Among 12 crystals that contain sulfur, a crystal with a formation energy of −1.0744 eV/atom, within 0.0500 eV/atom, is sought. Calculations with PBE+D3(BJ) in VASP are carried out for one candidate after another. Listed below, for each candidate, is the volume per atom as obtained in earlier calculations.

| candidate | structure | volume per atom (Å³) |
|---|---|---|
| NaGaS2 | P-6m2 | 23.87 |
| Ta2WMoS8 | Pmm2 | 18.07 |
| In6Te4SeS | Cm | 28.96 |
| ZrHfTi2S8 | P3m1 | 19.89 |
| ZrPtS4 | P2/m | 19.68 |
| SbAsS3 | Pmn2_1 | 22.29 |
| Ga2InSe2S | Cm | 25.10 |
| HfVS4 | P-3m1 | 18.94 |
| WTeS | P6_3mc | 20.41 |
| HfNbMo2S8 | P-6m2 | 18.57 |
| SbSI | P2_1/m | 31.65 |
| ZrHf4Se8S2 | P-3m1 | 23.70 |

Earlier results for crystals that contain sulfur show that those with a larger volume per atom mostly have a higher formation energy. This was used to guide the choice of candidates.

For the first candidate, WTeS, a value of −0.4552 eV/atom is found. A crystal with a smaller volume per atom is required, as the last value is too high. Ta2WMoS8, whose volume per atom is 18.07 Å³, yields −1.0575 eV/atom. The target −1.0744 eV/atom is thereby met, so this crystal was taken as the one looked for.